# Screening crystals that contain arsenic by Young's modulus

Using the unnamed code with LDA, we calculate the Young's modulus of 15 crystals that contain arsenic, one at a time, looking for a value of 118.9 GPa within 4.0 GPa. Earlier calculations give the formation energy of each candidate, as listed in the table below.

| candidate | formation energy (eV/atom) |
|---|---|
| Al3AsP2 (P3m1) | -0.556 |
| In4As3P (P-43m) | -0.200 |
| Pd2As3P (P1) | -0.331 |
| In4SbAs3 (P-43m) | -0.154 |
| Pd2AsP3 (P1) | -0.442 |
| CuGeAs (half-Heusler) | 0.094 |
| BaBiAsO6 (P312) | -1.842 |
| PtGeAs (half-Heusler) | -0.280 |
| Al2AsP (P3m1) | -0.532 |
| Ta2AsP (Imm2) | -0.831 |
| PdAs2 (C2/c) | -0.289 |
| ZrHfAs3Se (P4mm) | -0.990 |
| AlAs (wurtzite) | -0.468 |
| PdAsP (Cc) | -0.381 |
| Al2AsP (R3m) | -0.533 |

To guide the choice, we rely on earlier results for crystals that contain arsenic: where the formation energy is higher, the Young's modulus is mostly lower.

For In4SbAs3, the first candidate, the calculated Young's modulus is 65.8 GPa. The value lies below the target, and the next choice is therefore Al3AsP2, with a lower formation energy of -0.556 eV/atom. Its result is 115.1 GPa. That matches the target of 118.9 GPa within the tolerance, and the search is complete after two runs.